Target: a mean nearest-neighbour distance of 2.8517 Å for SnS (rock salt), give or take 0.0040 Å. The setting to find is the pressure. Calculations are done with r2SCAN in VASP. The available settings are 0, 1.5, 3 and 4.5 GPa. There are no runs at any other setting.

At 0 GPa, the result is 2.9055 Å. We know that pressure usually brings the atoms closer together. With the current value too high, that points to 1.5 GPa, and the run there gives 2.8821 Å. Draw a straight line through the last two points: it hits the target near 3.4 GPa. We take 3 GPa, the closest setting, and get 2.8607 Å. That moved toward the target without reaching it. The next run, further on at 4.5 GPa, gives 2.8413 Å. So the target of 2.8517 Å is bracketed by the neighbours 3 GPa and 4.5 GPa, yet both fall outside the tolerance. That ends the search with no setting found. 3 GPa is closest, giving 2.8607 Å. On a straight line between the two, the target would sit at about 3.7 GPa.

Written out in one place, the runs above in the order they were made:

```
pressure (GPa)  mean nearest-neighbour distance (Å)
0                                            2.9055
1.5                                          2.8821
3                                            2.8607
4.5                                          2.8413
```